At which biaxial strain in the (001) plane does the density of FeCo6Pt7 (C2/m) come to 16.112 g/cm³, within 0.020 g/cm³? This is determined from EAM calculations carried out in LAMMPS 22 Jul 2025. Calculations can be carried out only at 0, +1, +2 and +3 %.

The first run, at 0 %, gives 16.360 g/cm³.

The current value is too high. It is known that stretching a crystal usually lowers its density. The search therefore moves to +2 %, which yields 16.123 g/cm³. The result is within the tolerance, so the search is complete after two runs.